This search covers 13 crystals of space group P3m1. The goal is a minimum direct gap of 0.92 eV, within 0.04 eV. Each candidate is calculated in turn with PBEsol in VASP.

For reference, the table gives the mean nearest-neighbour distance of all candidates. The numbers are from earlier calculations.

```
candidate    mean nearest-neighbour distance (Å)
Al2GaIn3P6                                 2.425
Zn4CdS5                                    2.337
YGaInN3                                    2.269
ScB3N4                                     1.619
Mg3Cd3Se5S                                 2.562
Zn5HgTe6                                   2.640
Zn5SnTe6                                   2.659
Na3LiS4                                    2.481
Lu2YSc3O9                                  2.165
Be2Cd4Se3S3                                2.370
CaZn2Cd3S6                                 2.436
Sc3In2BN6                                  2.178
Mg2TeSe                                    2.627
```

Candidates are chosen with one trend in mind. In earlier results for crystals of space group P3m1, those with a larger mean nearest-neighbour distance mostly show a smaller minimum direct gap. The first crystal tried is Na3LiS4, with a minimum direct gap of 1.19 eV. The value exceeds the target. The search moves to a larger mean nearest-neighbour distance. Mg2TeSe has 2.627 Å and gives 1.70 eV. Mg2TeSe did not follow the tendency. Its result is further from the target. The mean nearest-neighbour distance is not the whole story, and the search goes on. Since the result lies above the target, the next candidate should have a larger mean nearest-neighbour distance. The choice is Zn5SnTe6 (2.659 Å), giving 0.93 eV. This crystal is the one that was searched for.